Here the biaxial strain in the (001) plane is varied until the calculated median optical transition energy of MgSe (zinc blende) lies within 0.007 eV of 5.903 eV. All runs use PBEsol in VASP. No runs can be made between the listed settings, which are -3, -1.5, 0, +1.5 and +3 %.

The first run, at 0 %, gives 5.866 eV. The value lies below the target. Since one run alone does not reveal the direction, a second run is made at +3 %, which gives 5.793 eV. A linear estimate based on the last two runs gives about -1.5 %, and the run at the nearest available setting, -1.5 %, results in 5.902 eV. The result is within the tolerance, so the workflow accepts it and stops the search.